We want to find the strain along [010] under uniaxial stress at which ScAl2GaN4 (Cm) has a volume per atom of 11.50 Å³, to within 0.02 Å³, using PET-MAD-S 1.6 in UPET. Only the settings -4.5, -3, -1.5 and 0 % are available for runs, so the search is limited to these.

Starting from -1.5 %, the result is 11.55 Å³.

Our current value is too high. Physics points the way here: stretching a crystal usually gives it more volume. Following that, we moved to -3 % and obtained 11.46 Å³.

The search ends without a setting that meets the tolerance. The target of 11.50 Å³ lies between the results for the neighbouring settings -3 % and -1.5 %, but neither comes close enough. The nearer of the two is -3 %, with 11.46 Å³, and a straight line between the two results reaches the target at about -2.3 %.